Task: among 14 films that contain tin, find one with an electron affinity of 4.40 eV (tolerance 0.10 eV). Method: PBE, in VASP 6.6.1, one candidate per run. Values of mean nearest-neighbour distance from earlier calculations are as follows.

```
candidate	crystal structure	film	mean nearest-neighbour distance (Å)
SiSnC2(110)	I-42d	10.1 Å	1.9366
AgSnTeSe(11-20)	R3m	8.4 Å	2.6885
ZnSnSb2(110)	I-42d	4.5 Å	2.7003
Ge4SnTe4S(11-20)	R3m	8.4 Å	2.7232
K2Sn2SbAs(11-20)	P3m1	4.3 Å	2.9303
GeSn2Te2Se(11-20)	P3m1	4.3 Å	2.7911
CdSnO3(001)	Pnma	8.3 Å	2.1165
GeSnTeSe(11-20)	R3m	6.4 Å	2.6654
BaAg2SnSe4(001)	I222	4.3 Å	2.6476
Mg2Sn(111)	antifluorite	3.9 Å	2.8874
GeSnO4(010)	Cmmm	6.6 Å	1.9455
MgSnTeC(11-20)	R3m	5.8 Å	2.1586
SnPb4S5(11-20)	R-3m	4.2 Å	2.7023
Si2GeSnC2(010)	Cm	3.5 Å	1.9366
```

The choice is guided by earlier results for films that contain tin, in which those with a larger mean nearest-neighbour distance mostly have a smaller electron affinity.

Run 1, MgSnTeC(11-20): 4.15 eV.

Below the target, so the choice moves to a smaller mean nearest-neighbour distance. GeSnO4(010) (1.9455 Å) gives 6.43 eV.

Linear estimate from the last two results: mean nearest-neighbour distance about 2.1352 Å. Closest remaining candidate: CdSnO3(001), at 2.1165 Å. Result: 5.95 eV.

The search stops here with no crystal found for the target of 4.40 eV. By the rule of the search and the results so far, the mean nearest-neighbour distance must lie between 2.1165 Å and 2.1586 Å, but every untried candidate lies outside this range. The closest result was that of MgSnTeC(11-20), 4.15 eV. Total: three runs.